The target is a density of 5.898 g/cm³ for VWS4 (P-6m2), with a tolerance of 0.004 g/cm³. The setting varied is strain along [1-100] under uniaxial stress. Each run is a PBE+D3(BJ) calculation in VASP. Only -1, -0.5, 0, +0.5 and +1 % can be used as settings.

The first run, at 0 %, gives 5.935 g/cm³.

The value so far is too high. It is known that stretching a crystal usually lowers its density. The next setting is therefore +0.5 %. It gives 5.915 g/cm³.

A straight line through the last two runs reaches the target at about +0.93 %. The nearest available setting is +1 %. It gives 5.895 g/cm³.

That is within the allowed distance from 5.898 g/cm³. The search is complete.